### Finding the biaxial strain in the (001) plane that gives Sn2Pb3Se3S2 (R3m) a target strain normal to the plane

At which biaxial strain in the (001) plane does the strain normal to the plane of Sn2Pb3Se3S2 (R3m) reach -2.96 %, within 0.30 %? We answer this with PBEsol calculations in VASP. Keep in mind that runs are possible only at -3, -1.5, +1.5 and +3 %.

We start at +1.5 % and obtain -1.69 %.

The value so far is too high. Since a crystal that is stretched in a plane usually gets thinner across it, the next run uses +3 %, which gives -3.03 %.

With this, we are within the tolerance of the target, and no further runs are needed.

To hit -2.96 % exactly, interpolation between the runs suggests about +2.92 %.